The target is a uniaxial stress of −1.5 GPa for FeCo4 (I4/mmm), with a tolerance of 0.3 GPa, and the setting to be varied is the strain along [100] under uniaxial stress. The calculations are done with MACE-MPA-0 in MACE. Runs can be carried out only at -2, -1, +1 and +2 %, so the answer has to be found among these settings.

The initial run is made at −2 % and gives −3.1 GPa. More stretching needs more tensile stress, as is known from physics. With the current value too low, this fixes the side on which the next setting lies, and +1 % was therefore run. Its result was 1.3 GPa.

The last two runs define a straight line that crosses the target at about −0.9 %. Of the available settings, −1 % is closest, and it yields −1.4 GPa. This result lies close enough to the target, so no further runs are needed.